# Screening crystals of space group R-3m for a target minimum direct gap

The question is which of 8 crystals of space group R-3m has a minimum direct gap of 1.29 eV, within 0.10 eV. The minimum direct gap is calculated for one candidate at a time with PBE in FLEUR MaX-R8.1. Before these calculations, all structures were relaxed with PBEsol.

Each candidate's mean atomic mass, known beforehand, appears in the table below.

```
candidate  mean atomic mass (u)
Na3Li2F5                  17.78
GaP                       50.35
KYS2                      48.03
B6Sb                      26.66
SnPbTe2                  145.28
Mn2SeS                    55.23
Y2Sc2AlN5                 36.47
Zr3HfO8                   48.35
```

Earlier results for crystals of space group R-3m show that those with a higher mean atomic mass mostly have a smaller minimum direct gap, and this guides the choice.

First in line is Mn2SeS, whose minimum direct gap is 0.66 eV.

Too low. Next comes KYS2, whose mean atomic mass is lower, at 48.03 u, and its result is 2.97 eV.

With the result too high, GaP is chosen for its higher mean atomic mass of 50.35 u. It yields 1.26 eV.

Here the search stops, since this crystal meets the target within the tolerance.